The strain along [010] under uniaxial stress at which CoNiSiGe (Pmc2_1) reaches a target volume per atom

I looked for the strain along [010] under uniaxial stress at which the volume per atom of CoNiSiGe (Pmc2_1) reaches 12.212 Å³, within 0.004 Å³, by calculating it with PBEsol in VASP. Only -1.5, -0.75, 0, +0.75 and +1.5 % can be used as settings.

The first run, at 0 %, gives 12.251 Å³.

At this point the result was too high. It is known that stretching a crystal usually gives it more volume, so the next run used -1.5 % and gave 12.211 Å³.

This falls within the tolerance, which ends the search after two runs.